In this example, the question is at which biaxial strain in the (0001) plane the density of Ba6NaLiN2 (P-6m2) reaches 3.53 g/cm³, within 0.01 g/cm³. To answer it, we run calculations with PBEsol in Quantum ESPRESSO. In this tutorial, the only settings we can run are 0, +1, +2 and +3 %.

The first calculation, at 0 %, gives 3.67 g/cm³. So far the value is too high. Since stretching a crystal usually lowers its density, the next setting should lie on the side this points to, so we try +1 %. It gives 3.60 g/cm³. A straight line through the last two runs reaches the target at about +2.0 %. The nearest available setting is +2 %, which gives 3.53 g/cm³. That is within the tolerance of the target, so the search is finished.

Below, each run from the steps above appears once, in the same order as in the text.

```
strain (%)  density (g/cm³)
0                      3.67
1                      3.60
2                      3.53
```